We are looking for a crystal among 9 crystals that contain oxygen whose maximum lasting d-shell moment is 0.827 μB to within 0.070 μB. The maximum lasting d-shell moment is calculated for one candidate after another, using PBEsol+DMFT in w2dynamics 1.1.5 on the bands of Quantum ESPRESSO 7.5. The structures themselves come from an earlier relaxation with r2SCAN, not from the method used for the properties. DMFT describes the paramagnet at 600 K. We begin with what earlier calculations tell us: the maximum instantaneous d-shell moment of every candidate, shown in the table below.

| candidate | max. instantaneous moment of a d shell (μB) |
|---|---|
| SrCu3O4 (Cmmm) | 0.910 |
| BaTiAl2O6 (P4/mmm) | 1.183 |
| Ba3Nb2SnO9 (P-3m1) | 1.502 |
| ZrTi5O6 (P-62m) | 1.458 |
| Sr2YFeO6 (Fm-3m) | 3.170 |
| SrNbO3 (R-3c) | 1.495 |
| Mg2ZnNiO4 (Pm) | 1.930 |
| Ba6Pd5O15 (R32) | 1.748 |
| Al3W2MoO12 (C2/m) | 1.611 |

Earlier results for crystals that contain oxygen show that those with a larger maximum instantaneous d-shell moment mostly have a larger maximum lasting d-shell moment. We used this to guide our choice of candidates.

First we calculate ZrTi5O6, which gives 0.030 μB. That lies below the target, so we move to Mg2ZnNiO4, which has a larger maximum instantaneous d-shell moment of 1.930 μB. The calculation gives 1.904 μB. The last two results define a straight line, which meets the target at a maximum instantaneous d-shell moment of about 1.659 μB. Of the remaining candidates, Al3W2MoO12 with 1.611 μB is nearest to this, and it gives 0.682 μB. Drawing a straight line through the last two results, we expect the target near a maximum instantaneous d-shell moment of 1.649 μB. The closest remaining candidate is Ba6Pd5O15 (1.748 μB), which yields 1.664 μB. In all, four runs were made. Read together with the rule behind the search, their results put the maximum instantaneous d-shell moment of the wanted crystal between 1.611 μB and 1.748 μB. No remaining candidate has a maximum instantaneous d-shell moment in that range, so the search ends without a result. The closest was Al3W2MoO12, at 0.682 μB.